Goal: a band gap of 0.5 eV, within 0.1 eV, among 15 crystals that contain gallium. One candidate per run, calculated with r2SCAN+D3(BJ)-ATM in the unnamed code.

The formation energy of every candidate is known from earlier calculations and is listed below.

| candidate | formation energy (eV/atom) |
|---|---|
| Ga5SbAs4 (Imm2) | -0.38 |
| GaCuS2 (I-42d) | -0.77 |
| LiGaSe2 (I-42d) | -1.06 |
| GaInS3 (R32) | -0.75 |
| CaGaAsO (P6_3mc) | -1.82 |
| GaInSe3 (R32) | -0.56 |
| Ga2SbAs (P3m1) | -0.28 |
| AlGaCu2O4 (R-3m) | -1.90 |
| AlGa3As2P2 (Cm) | -0.53 |
| GaTe (P6_3/mmc) | -0.42 |
| Al2GaIn2As5 (R3m) | -0.45 |
| SrAlGaSe4 (P4/nbm) | -1.35 |
| GaInO3 (R32) | -1.94 |
| Zn3Ga3SbAs2S3 (Cm) | -0.63 |
| Sc2AlGaN4 (Cm) | -1.47 |

Among crystals that contain gallium, earlier results show that a higher formation energy mostly goes with a smaller band gap. This guides the choice of candidates.

AlGaCu2O4 comes first and gives 1.7 eV. The result lies above the target, so the search moves to a higher formation energy. LiGaSe2, at -1.06 eV/atom, gives 2.8 eV. LiGaSe2 runs against the heuristic: its result lies further from the target. Other factors than formation energy matter, so the search continues. To lower the result, Ga2SbAs is tried, with a higher formation energy of -0.28 eV/atom. It gives 0.0 eV. The linear estimate from the last two results is a formation energy of about -0.42 eV/atom. The closest candidate left is GaTe, at -0.42 eV/atom, which gives 0.6 eV. This crystal is the match, found after four runs.